Calculations with PBE in GPAW 26.7.0 are used to find, among 12 crystals that contain selenium, one with a band gap of 2.8 eV within 0.1 eV. Each calculation treats a single candidate. Before these calculations, the structures were relaxed with r2SCAN. The following table lists the candidates together with the mean atomic mass of each, already known.

```
candidate           mean atomic mass (u)
P2Se5 (Fdd2)                          65
Mg6TeSeO12 (R-3)                      27
Hg7Te5Se2 (Cm)                       157
Mg2SeS (P3m1)                         40
MgZn8CdSe10 (P3m1)                    72
MgCd2Se3 (Cmc2_1)                     81
Cd2Hg2Te3Se (Pmmm)                   136
ZnIn2Te3Se (Cm)                      108
CuBSe2 (I-42d)                        58
Zr3HfSe8 (P-43m)                      90
TaNb3Se8 (P2/m)                       91
IrSe2 (rutile)                       117
```

Earlier results for crystals that contain selenium show that those with a higher mean atomic mass mostly have a smaller band gap. This guides the choice of the next candidate.

For Zr3HfSe8, the first candidate, the calculation gives 0.5 eV. The result falls short of the target. The next candidate is therefore Mg6TeSeO12, whose mean atomic mass is lower at 27 u. Its result is 2.9 eV. The crystal sought has thereby been found, after two runs in total.